At what pressure does the volume per atom of Si5Ge3 (Cmm2) come to 20.092 Å³ (within 0.060 Å³)? To find out, we ran Tersoff calculations in LAMMPS 22 Jul 2025. The available settings are 0, 2, 4 and 6 GPa, and no others can be run.

At 0 GPa, the first calculation gives 20.956 Å³. The value so far is too high. Since pressure lowers the volume per atom, the next setting to try is 2 GPa, and it gives 20.511 Å³. A straight line through the last two runs reaches the target at about 3.9 GPa. The nearest available setting is 4 GPa, which gives 20.111 Å³. This is close enough to the target of 20.092 Å³, which ends the search after three runs.